Which pressure brings the band gap of CoSO4 (Cmcm) to 1.47 eV? We accept anything within 0.01 eV. To find out, we run r2SCAN in the unnamed plane-wave code. Nothing between the listed points is computed. The available settings are 0, 1.5, 3 and 4.5 GPa.

The search begins at 0 GPa, which gives 1.58 eV. With the extreme setting yielding an excessive value in the first run, the remaining candidates all lie on a single side. The subsequent calculation at 1.5 GPa returns 1.55 eV. A linear estimate from the last two points puts the target near 5.5 GPa. We run at 4.5 GPa, the closest available setting. That gives 1.47 eV. That result falls inside the tolerance. The search ends here, with three runs in total.